Goal: among 8 crystals that contain indium, one with a Young's modulus of 204.06 GPa, within 10.00 GPa. The Young's modulus is calculated per candidate with r2SCAN in the unnamed code. Previous calculations provide the mean nearest-neighbour distance of each candidate. The table lists them.

```
candidate   structure  mean nearest-neighbour distance (Å)
Al2GaIn3N6       C2/m                                 2.14
LiInTe2         I-42d                                 2.78
Sc2InN3         P-3m1                                 2.26
AlInP2          P-4m2                                 2.43
GaInAs2          P3m1                                 2.51
AlGaIn4N6        P3m1                                 2.04
GaIn5SbP5        P3m1                                 2.54
ScAl2InN4        Pmmm                                 2.16
```

Among crystals that contain indium, a larger mean nearest-neighbour distance has mostly gone with a lower Young's modulus in earlier results. The search uses this to choose candidates.

We start with GaIn5SbP5 and obtain a Young's modulus of 79.78 GPa. This is too low, so the next candidate has a smaller mean nearest-neighbour distance: ScAl2InN4, with 2.16 Å. It gives 379.18 GPa. A straight line through the last two results puts the target at a mean nearest-neighbour distance of about 2.38 Å. Of those left, AlInP2 comes nearest (2.43 Å), and it gives 106.47 GPa. The last two results, joined by a straight line, point to a mean nearest-neighbour distance near 2.33 Å. Running Sc2InN3, whose mean nearest-neighbour distance of 2.26 Å is the nearest among those left, gives 323.07 GPa. This search ends after four runs with no match for the target of 204.06 GPa. By the search rule, the mean nearest-neighbour distance of the wanted crystal should lie between 2.26 Å and 2.43 Å. No candidate left on the list has a mean nearest-neighbour distance there. The best result so far was that of AlInP2, at 106.47 GPa.